This example searches among 8 crystals that contain aluminium. The goal is a Fermi velocity of 3.140 ×10⁵ m/s, within 0.200 ×10⁵ m/s. Each run calculates one candidate with revPBE in Quantum ESPRESSO. The table lists the mean nearest-neighbour distance for each candidate. These values come from earlier calculations.

| candidate | structure | mean nearest-neighbour distance (Å) |
|---|---|---|
| NbAl | R-3m | 2.9021 |
| AlRu | CsCl type | 2.6108 |
| TiAl | R-3m | 2.8796 |
| AlPd | CsCl type | 2.6761 |
| NbAl2 | P6/mmm | 2.6728 |
| TaAl | R-3m | 2.8989 |
| AlNi | CsCl type | 2.5199 |
| Zr3Al | Cu3Au type | 3.1122 |

What do earlier results tell us? For crystals that contain aluminium, the Fermi velocity is mostly lower when the mean nearest-neighbour distance is larger. We pick candidates with this in mind. First we calculate NbAl. This gives 4.619 ×10⁵ m/s. The value is above the target. The next candidate should have a larger mean nearest-neighbour distance. We take Zr3Al, whose mean nearest-neighbour distance is 3.1122 Å. The result is 3.126 ×10⁵ m/s. This matches the target of 3.140 ×10⁵ m/s, so this crystal is the answer.